# Setting the strain along [001] under uniaxial stress to obtain a target volume per atom for ScTaPb2O6 (Amm2)

We want to know the strain along [001] under uniaxial stress for which the volume per atom of ScTaPb2O6 (Amm2) comes to 14.338 Å³ within 0.009 Å³. Calculations with MACE-MPA-0, carried out in MACE, will tell us. The calculations in this exercise can only be run at the following settings: -1, -0.5, 0, +0.5 and +1 %.

As a starting point we take 0 %, and the result is 14.294 Å³. Our current result is too low, and we know that stretching a crystal usually gives it more volume. This tells us which side of the range to search, and the next run, with +0.5 %, gives 14.338 Å³. That is close enough to the target of 14.338 Å³, and the search stops after two runs.